Biaxial strain in the (110) plane needed to reach a target density in InSb (zinc blende)

For InSb (zinc blende), the question is which biaxial strain in the (110) plane gives a density of 5.487 g/cm³, within 0.010 g/cm³. Calculations with HSE06, run in VASP, are used to answer it. The data set covers the settings -1.6, -0.8, 0, +0.8 and +1.6 % and no others.

We begin at -1.6 %, where the calculation gives 5.739 g/cm³. The value so far is too high. Since stretching a crystal usually lowers its density, the next setting to try is 0 %, which gives 5.609 g/cm³. From the last two runs, a linear estimate places the target at roughly +1.50 %. The next run is at +1.6 %, the closest available setting, and yields 5.489 g/cm³. The value is within the tolerance, which completes the search after three runs.